Calculations with r2SCAN in VASP 6.6.1 are used to find out at which biaxial strain in the (001) plane the volume per atom of LaTiO3 (cubic perovskite) equals 12.38 Å³, to within 0.04 Å³. No run can be made at settings other than -2.4, -1.2, 0, +1.2 and +2.4 %.

At 0 %, the first calculation gives 12.19 Å³.

The current result is too low. Since stretching a crystal usually gives it more volume, the next setting is chosen on the side that corrects this, which is +1.2 %. It gives 12.37 Å³. At +1.2 % the value is 12.37 Å³, which is within the tolerance. The search is complete after two runs.